Let us find the biaxial strain in the (11-20) plane at which VMoC (P3m1) reaches a density of 7.438 g/cm³, to within 0.010 g/cm³. We try settings one at a time, calculating each with VASP at the r2SCAN level. The available settings are limited to -1, -0.5, 0, +0.5 and +1 %.

Run one is at 0 % and yields 7.553 g/cm³. The current value is too high, and stretching a crystal usually lowers its density. Both together point to +1 % as the next setting. Running it gives 7.442 g/cm³. That is close enough to the target of 7.438 g/cm³, and we can stop.